**Screening crystals that contain sulfur for one particular band gap**

Here are 8 crystals that contain sulfur. We want one whose band gap comes to 1.92 eV, within 0.03 eV. Candidates are calculated one after another with G0W0@PBE in VASP. The geometries used here were relaxed in advance with PBE+D3(BJ).

Before any calculation, the mean atomic mass of every candidate is at hand:

```
candidate          mean atomic mass (u)
W3MoS8 (P-6m2)                       75
WMo3Te2SeS5 (Pm)                     81
ZrS3 (P2_1/m)                        47
WMoTe2S2 (P3m1)                     100
WMo3Te2S6 (Pm)                       77
SnSeS (P2_1/m)                       77
PtSn2S6 (P-3m1)                      69
ZrHf3Se4S4 (P3m1)                    89
```

Among crystals that contain sulfur, a higher mean atomic mass usually goes with a smaller band gap. The search uses this as a guide. The first calculation is for SnSeS. It yields 1.17 eV. The result is too low. The next pick is ZrS3, with a lower mean atomic mass of 47 u. It returns 1.92 eV. This crystal is the one the search was looking for.